Which of 13 crystals of space group P4mm that contain nitrogen has a density of states near the Fermi level of 0.70 states/eV per atom, to within 0.01 states/eV per atom? To answer this, the density of states near the Fermi level is calculated candidate by candidate with r2SCAN, using VASP 6.6.1.

For each candidate, the mean nearest-neighbour distance is already known from previous calculations, as the table shows.

| candidate | mean nearest-neighbour distance (Å) |
|---|---|
| Ta3W3N4 | 2.19 |
| HfTaNb2N4 | 2.21 |
| Hf2TiVN4 | 2.08 |
| Ba2VAsN4 | 2.12 |
| Hf2TiMoN4 | 2.12 |
| Ba2VSbN4 | 2.17 |
| TiVCN | 2.07 |
| Ba2VBiN4 | 2.22 |
| TiTaNb2N4 | 2.18 |
| ZrTaNb2N4 | 2.22 |
| Hf2Nb2CN3 | 2.18 |
| Nb2V2CN3 | 2.07 |
| HfTi2MoN4 | 2.11 |

Earlier results for crystals of space group P4mm that contain nitrogen show that those with a larger mean nearest-neighbour distance mostly have a lower density of states near the Fermi level, and this guides the choice of the next candidate.

The first candidate is HfTaNb2N4, for which the density of states near the Fermi level comes out as 0.39 states/eV per atom.

Because the last result is too low, we move to HfTi2MoN4, whose mean nearest-neighbour distance of 2.11 Å is smaller. The calculation yields 0.48 states/eV per atom.

This is too low, so the next candidate should have a smaller mean nearest-neighbour distance. We choose Nb2V2CN3, whose mean nearest-neighbour distance is 2.07 Å, and obtain 0.71 states/eV per atom.

This lies within the tolerance around the target of 0.70 states/eV per atom, so this crystal is the one sought, found after three runs.